## Target band gap for PbO (P4/nmm): search over biaxial strain in the plane normal to [001]

At which biaxial strain in the plane normal to [001] does the band gap of PbO (P4/nmm) reach 0.66 eV, within 0.01 eV? Calculations with PBEsol in the unnamed code answer this. Each run must use one of the following settings: -3, -2.4, -1.8, -1.2, -0.6 and 0 %.

The first run, at 0 %, gives 0.90 eV. The first run was made at an end of the range, and its value exceeds the target. This leaves settings on one side only, and -1.8 %, run next, gives 0.73 eV. Drawing a straight line through the last two runs puts the target at about -2.54 %. The run at -2.4 %, nearest to it, gives 0.67 eV. The tolerance is met, which completes the search after three runs.